A crystal with a chosen band gap from among crystals of space group Cmm2 that contain nitrogen

Which of 11 crystals of space group Cmm2 that contain nitrogen has a band gap of 2.525 eV, within 0.100 eV? We calculate the band gap one candidate at a time with PBEsol in Quantum ESPRESSO 7.5. The table below lists the formation energy for every candidate, taken from earlier calculations.

```
candidate    formation energy (eV/atom)
MnCrN2F2                        -0.9788
AlGa3As2N2                      -0.2569
Sc3In5N8                        -0.6658
Mg3CdI2N2                       -0.5765
Sc3Al3Ga2N8                     -1.2888
Ca3CdI2N2                       -0.8828
Zn3Al2Ge3N8                     -0.4311
AlGa3P2N2                       -0.3947
AlGa3Sb2N2                      -0.0564
YScSi3N4O3                      -2.1419
Ca2MgCdI2N2                     -0.7615
```

Earlier results for crystals of space group Cmm2 that contain nitrogen show that those with a higher formation energy mostly have a smaller band gap, which guides our choice among them.

We start with MnCrN2F2, which gives 0.000 eV.

Since the value falls short, we try YScSi3N4O3, whose formation energy is lower at -2.1419 eV/atom. It gives 2.474 eV.

This is the crystal we were after, which completes the search.